**Effective electron mass across crystals that contain strontium: a targeted search**

Aim: to find which of 14 crystals that contain strontium has an effective electron mass of 0.27 mₑ, within 0.01 mₑ. The effective electron mass is calculated with PBE in FLEUR, one candidate at a time. For each candidate, the band gap is already available from previous calculations, as follows.

```
candidate           band gap (eV)
BaSrMg4Sb4 (P-3m1)          0.908
BaSrMg4Bi4 (P-3m1)          0.427
BaSrHf2O6 (Fm-3m)           3.678
BaSrH4 (P4/mmm)             0.838
BaSrCl4 (P4/mmm)            5.138
BaSrZrSnO6 (Pmmm)           3.174
Sr2H3I (P-3m1)              2.089
BaSrF4 (Fd-3m)              6.434
Sr3SiSe (P3m1)              0.511
Sr2SO (R-3m)                2.480
SrHBr (P4/nmm)              3.833
Sr2SnPbO6 (I4/m)            0.722
SrF2 (fluorite)             6.759
Sr2NF (R-3m)                1.465
```

Earlier work on crystals that contain strontium shows that a larger band gap is mostly found together with a larger effective electron mass, and this is used to direct the search. Candidate 1: Sr3SiSe. Result: 0.20 mₑ. The result falls short of the target. The next candidate therefore has a larger band gap: Sr2NF (1.465 eV), which gives 0.33 mₑ. Linear estimate from the last two results: a band gap of about 1.025 eV. The closest candidate left is BaSrMg4Sb4, at 0.908 eV, which gives 0.35 mₑ. Deviation from the rule for BaSrMg4Sb4: result further from target. The band gap is not all that counts. Search continued. Since the value lies above the target, Sr2SnPbO6 is chosen for its smaller band gap of 0.722 eV. Its result is 0.27 mₑ. This crystal meets the target of 0.27 mₑ, which concludes the search after four runs.